Here the task is to tune the strain along [010] under uniaxial stress until the volume per atom of Na5In3O4 (Pmm2) is 18.239 Å³, within 0.006 Å³. The runs are done with MACE-MPA-0 in MACE. The available runs cover -1, -0.5, 0, +0.5 and +1 %, and no other settings.

We start at 0 % and get 18.272 Å³. We move to -0.5 %, since the value so far is too high and stretching a crystal usually gives it more volume. This run gives 18.241 Å³. That is close enough to the target of 18.239 Å³, and we stop after two runs.